# Tuning the lattice parameter b of MgFeBr3Cl (single layer) through the share of Br replaced by I

Which share of Br replaced by I puts the lattice parameter b of MgFeBr3Cl (single layer) at 6.8486 Å, allowing 0.0200 Å either way? Runs with MACE-MPA-0 in MACE provide the answer. The calculations could be run only at 0, 66.7, 83.3 and 100 %.

The first run, at 0 %, gives 6.6336 Å.

Starting at one end of the range gave a value below the target. The search can now only go in one direction. It continues with 66.7 %. The result there is 6.8553 Å. That does it. The run at 66.7 % gives 6.8553 Å, and the target is reached after two runs.